This search goes through 10 crystals that contain lithium, calculating one transverse speed of sound at a time with MACE-MPA-0 in MACE, until one comes within 0.1 km/s of 2.4 km/s. Earlier calculations give the volume per atom for every candidate, as shown in the following table.

| candidate | structure | volume per atom (Å³) |
|---|---|---|
| LiZn7 | P-6m2 | 14.704 |
| Li4C2SO5 | C2 | 11.350 |
| LiTa2AgO6 | R32 | 11.800 |
| LiTaO3 | Cmcm | 14.780 |
| LiAg2Sn | Pm-3m | 18.647 |
| Li4SnO4 | Cmcm | 11.017 |
| CaLi4ZnSn2 | R-3m | 19.951 |
| Sr6Li2SbAsO12 | R-3 | 14.074 |
| LiGaSeS | P3m1 | 18.114 |
| Li2BiSbO6 | P4/m | 12.453 |

Among crystals that contain lithium, earlier results suggest that the transverse speed of sound is mostly lower when the volume per atom is larger. The search makes use of this trend.

1. For CaLi4ZnSn2, the first candidate, the calculated transverse speed of sound is 1.6 km/s.
2. Since the result is below the target, we look for a smaller volume per atom. LiGaSeS, at 18.114 Å³, gives 2.4 km/s.

That is close enough to 2.4 km/s, and the search among the crystals is complete.